Control of the lattice parameter a of LaAs (rock salt) by pressure

The target is a lattice parameter a of 6.05 Å ± 0.01 Å for LaAs (rock salt). The required pressure is found from PBEsol runs in VASP. Calculations are available only at 0, 1, 2, 3 and 4 GPa.

Starting at 0 GPa gives 6.11 Å. The value is too high. Since pressure usually shortens the lattice parameters, the next setting is 1 GPa, which gives 6.08 Å. The last two results, joined by a straight line, meet the target near 2.0 GPa. At 2 GPa, the closest available setting, the value is 6.06 Å. This is within tolerance of the target, and no further runs are needed.